There are 10 crystals that contain oxygen to choose from. We want one whose density is 5.96 g/cm³, to within 0.10 g/cm³. The density is calculated for each candidate in turn, with the unnamed plane-wave code at the r2SCAN+rVV10 level.

Known values of mean atomic mass for the candidates:

| candidate | mean atomic mass (u) |
|---|---|
| OF2 (fluorite) | 18.0 |
| Nb2O5 (C2/m) | 38.0 |
| ZrSn2O4 (I-4) | 56.1 |
| SnO (P4/nmm) | 67.4 |
| SnO (litharge) | 67.4 |
| Ba2TiO4 (P4/mmm) | 55.2 |
| Sr2SO (P4/mmm) | 55.8 |
| Al2O3 (C2/c) | 20.4 |
| BaTiO3 (P1) | 46.6 |
| Rh2O3 (tetradymite) | 50.8 |

Earlier results for crystals that contain oxygen show a trend. Those with a higher mean atomic mass mostly have a higher density. We use this to guide the choice. Candidate 1 is OF2. It gives 3.11 g/cm³. Too low. We move to a higher mean atomic mass and try Rh2O3 (50.8 u). The result is 7.88 g/cm³. A straight line through the last two results puts the target at a mean atomic mass of about 37.6 u. Of the remaining candidates, Nb2O5 comes nearest (38.0 u). It gives 4.53 g/cm³. The last two results suggest, by a straight line, a mean atomic mass of about 43.5 u. Among those left, BaTiO3 is nearest with 46.6 u. It yields 6.03 g/cm³. This crystal matches the target within the tolerance. The search is done.